# Finding the share of Hf replaced by Zr that gives HfB2 (P6/mmm) the Grüneisen parameter we want

Suppose we want the Grüneisen parameter of HfB2 (P6/mmm) to be 1.455, give or take 0.020. What share of Hf replaced by Zr is needed? Calculations with PET-OMAD-S, using UPET, will tell us. Only the following settings are available for the runs: 0, 33.3, 66.7 and 100 %.

We begin at 33.3 %, which gives 1.190.

That is too low, and a single run cannot tell us which way to go, so we make a second run at 66.7 %. It gives 1.360.

Using a linear estimate based on the last two runs, the target should lie at about 85 %. We try 100 %, the nearest available setting, which gives 1.452.

This lies within the tolerance, so the search is finished after three runs.